This search covers 9 crystals that contain nitrogen. The aim is a Young's modulus of 374.0 GPa, within 10.0 GPa, calculated with PET-MAD-S 1.6 in UPET 0.3.1, one crystal after another. For each candidate, the formation energy is already known from earlier calculations. The table collects these values.

```
candidate     structure  formation energy (eV/atom)
ScAlIn4As4N2       P3m1                     -0.3743
Zr3Mo3C2N4         P3m1                     -0.7688
Ti4VN5             Immm                     -1.8374
Zr2MoCN2           P3m1                     -1.2433
Zr2HfTi2N5       I4/mmm                     -1.9277
Nb2AsN               Pc                     -0.6404
ZrMoN2             R-3m                     -1.0677
Nb3CN2             C2/m                     -1.0265
GeSn5N8             I-4                      0.1740
```

Among crystals that contain nitrogen, a higher formation energy mostly goes with a lower Young's modulus, according to earlier results. The search uses this to pick candidates.

Zr2MoCN2 goes first, with a Young's modulus of 312.0 GPa. The result lies below the target. Next is Ti4VN5, whose formation energy is lower (-1.8374 eV/atom), and it yields 371.0 GPa. The result meets the target of 374.0 GPa, so this crystal is the answer.